At which strain along [0001] under uniaxial stress does the mean nearest-neighbour distance of Si7SnC8 (P3m1) come to 1.9345 Å, within 0.0010 Å? We answer this with GFN1-xTB runs in tblite. We can run the calculations only at -3, -2, -1 and 0 %.

The run at 0 % gives 1.9373 Å. We know that stretching a crystal usually moves its atoms apart. With the value too high, the next setting is -2 %, and it returns 1.9215 Å. The target lies between the results at -2 % and 0 %, so we run next at -1 %, between them. It gives 1.9299 Å. The search ends here without a setting that fits. Results for -1 % and 0 % lie on either side of 1.9345 Å, and neither is close enough. Of the two, 0 % is closest, giving 1.9373 Å. Interpolating linearly between them gives about -0.4 %.